# Which biaxial strain in the (0001) plane gives the wanted in-plane stress for TaNbS4 (P-3m1)

Target: an in-plane stress of 4.4 GPa for TaNbS4 (P-3m1), within 0.5 GPa. The setting to vary is the biaxial strain in the (0001) plane. All runs use rVV10 in the unnamed code. The search is limited to -2, -1, +1 and +2 %. Runs cannot be made at any other setting.

The first run is at -1 %. It gives -2.5 GPa. The value so far is too low. It is known that more stretching needs more tensile stress. The next setting is therefore +2 %. It gives 4.4 GPa. The result meets the target of 4.4 GPa within the tolerance. The search stops after two runs.